### Searching over the thickness of a film with (010) faces for a target density of states near the Fermi level in HfTiC (Cmmm)

At what thickness of a film with (010) faces does the density of states near the Fermi level of HfTiC (Cmmm) reach 1.12 states/eV per atom, to within 0.02 states/eV per atom? We answer this with calculations using PBEsol in VASP. The set of available settings is limited to 3.8, 7.6, 11.5 and 15.3 Å.

The first calculation is made at 7.6 Å and gives 0.90 states/eV per atom.

Since the value is too low and one run cannot indicate the direction, we try 3.8 Å next. This gives 1.11 states/eV per atom.

The target of 1.12 states/eV per atom is met within the tolerance, and the search ends here.